# Strain along [110] under uniaxial stress as a route to a target uniaxial stress in HfSiO4 (I4_1/amd)

The aim is to find the strain along [110] under uniaxial stress at which HfSiO4 (I4_1/amd) has a uniaxial stress of -1.908 GPa, within 0.200 GPa. Each run is a PBEsol calculation in VASP. The available settings are -1.5, -0.75, +0.75 and +1.5 %, and no others can be run.

The first setting is -1.5 %, and it gives -2.473 GPa. The current result is too low, and more stretching needs more tensile stress. The search therefore continues with -0.75 %, which gives -1.227 GPa. Both -1.5 % and -0.75 % fall outside the tolerance, although the target of -1.908 GPa lies between their results. They are neighbours, so no setting remains between them. The nearest result is that of -1.5 %, -2.473 GPa. A straight line through the two results meets the target near -1.16 %.